**Which of the crystals of three elements has the wanted band gap**

We look among 8 crystals of three elements for one whose band gap is 1.022 eV, to within 0.040 eV. Each candidate is calculated separately with r2SCAN+D3(BJ) in GPAW 26.7.0.

From earlier calculations, the mean nearest-neighbour distance of each candidate is already known:

```
candidate,structure,mean nearest-neighbour distance (Å)
Zn2TeSe,P3m1,2.487
Si3GeS8,I-42m,2.155
Ga4As3P,Cm,2.407
B3AsP2,I-4m2,1.979
LaInTe3,P3m1,2.926
Ga2SeS,P-3m1,2.398
TaW3S8,Pmm2,2.412
Na3PS4,I-43m,2.344
```

The choice is guided by earlier results for crystals of three elements, in which a larger mean nearest-neighbour distance mostly meant a smaller band gap.

Ga4As3P first. Its band gap is 1.238 eV. Above target. Next is Zn2TeSe, with a larger mean nearest-neighbour distance of 2.487 Å. Result: 1.079 eV. The result is above the target, so we move to a larger mean nearest-neighbour distance. LaInTe3 has 2.926 Å and gives 0.678 eV. After three runs, the search ends without a match. The rule behind the search, together with the results, puts the mean nearest-neighbour distance of the wanted crystal between 2.487 Å and 2.926 Å, and no candidate we have not yet tried lies in that interval. The nearest result was for Zn2TeSe, with 1.079 eV.